# Matching a specified elastic constant C33 among crystals that contain strontium

This search determines which of 10 crystals that contain strontium reaches an elastic constant C33 of 122.08 GPa within 9.00 GPa. The elastic constant C33 is obtained with PBEsol in GPAW, for one candidate per run.

Table: formation energy of each candidate, taken from earlier calculations.

```
candidate           formation energy (eV/atom)
SrHf2SnO6 (P4/mmm)                      -2.895
SrIn2 (P6/mmm)                          -0.453
SrNi2O6 (P-31m)                         -1.064
Sr2TiPbO6 (P4/mmm)                      -2.420
SrSi2 (CdI2 type)                       -0.409
Sr3SeO2 (P-3m1)                         -2.415
CsSr2AsCl2 (P-6m2)                      -1.711
SrCa2F6 (I4/mmm)                        -3.926
SrMgS2 (P4/mmm)                         -1.669
NaSrSb (P-62m)                          -0.844
```

For crystals that contain strontium, earlier results indicate that formation energy and elastic constant C33 mostly move in opposite directions: a higher formation energy goes with a lower elastic constant C33. This relation is used to select candidates.

1. The first candidate is CsSr2AsCl2. Its elastic constant C33 is 51.99 GPa.
2. The value is too low. Sr3SeO2, with its lower formation energy of -2.415 eV/atom, is calculated next and yields 123.02 GPa.

The value lies within the tolerance around the target of 122.08 GPa, so this crystal is the one sought.